**Crystals that contain sulfur: looking for a suitable minimum direct gap**

The question was which of 13 crystals that contain sulfur has a minimum direct gap of 3.65 eV, to within 0.10 eV. I calculated the minimum direct gap for one candidate at a time with HSE06 in VASP 6.6.1. The crystal structures themselves come from an earlier relaxation with PBEsol. The mean atomic mass of every candidate is already known and is listed below.

| candidate | mean atomic mass (u) |
|---|---|
| Zn6TeS5 (P31m) | 56.7 |
| Ta3VS10 (Amm2) | 65.3 |
| CdSnPbS3 (P3m1) | 89.1 |
| NaScS2 (R-3m) | 33.0 |
| Mg5PbS6 (P3m1) | 43.4 |
| Mg3ZnS4 (R-3m) | 33.3 |
| Sn4PbS5 (I4/mmm) | 84.2 |
| Sn6SeS5 (Amm2) | 79.3 |
| NbCu3Se3S (R3m) | 69.1 |
| Y2MgS4 (spinel) | 47.2 |
| Mg5Cd3S8 (P-4) | 44.7 |
| NaYS2 (R-3m) | 44.0 |
| Cd3Hg3Se5S (P3m1) | 113.8 |

Among crystals that contain sulfur, a higher mean atomic mass usually goes with a smaller minimum direct gap, at least in earlier results. That steered which candidates I picked. I started with Cd3Hg3Se5S, which came out at 0.60 eV. Too low, so I moved to a crystal with a lower mean atomic mass, namely Zn6TeS5 (56.7 u), which gave 2.96 eV. Fitting a straight line to the last two results gives a mean atomic mass of 40.0 u or so for the target. Among the rest, Mg5PbS6 is closest at 43.4 u, and its value came to 2.41 eV. With Mg5PbS6 the search went backwards, despite the rule of thumb, so the mean atomic mass evidently isn't everything. With the result too low, I turned to NaScS2, which has a lower mean atomic mass (33.0 u), and obtained 3.71 eV. So this is the crystal in question, and the search ended after four runs.